Which of 12 crystals of space group P4/mmm has an elastic constant C33 of 368.54 GPa, within 10.00 GPa? We calculate the elastic constant C33 one candidate at a time with SevenNet-l3i5 in SevenNet.

Below is the volume per atom of each candidate, as found in earlier calculations.

| candidate | volume per atom (Å³) |
|---|---|
| LiLaTa2O6 | 13.1 |
| TiVCN | 9.4 |
| LaLuAl2O6 | 10.5 |
| Cu6PdRuN2 | 11.6 |
| BaCaHf2O6 | 14.3 |
| TaCuIr2 | 14.8 |
| TiAl5CoW | 14.6 |
| VPbSeO2 | 16.2 |
| Ba3ZnP2O | 31.2 |
| Al2PtRh | 14.2 |
| Sr5AlIn4 | 33.1 |
| ZnAlRe2 | 14.7 |

Among crystals of space group P4/mmm, a larger volume per atom has mostly gone with a lower elastic constant C33 in earlier results. We use that to guide the choice.

First up is ZnAlRe2, with an elastic constant C33 of 311.17 GPa. That is too low, so a crystal with a smaller volume per atom is next: LiLaTa2O6, whose volume per atom is 13.1 Å³. It gives 374.95 GPa. This crystal meets the requirement, which finishes the search after two runs.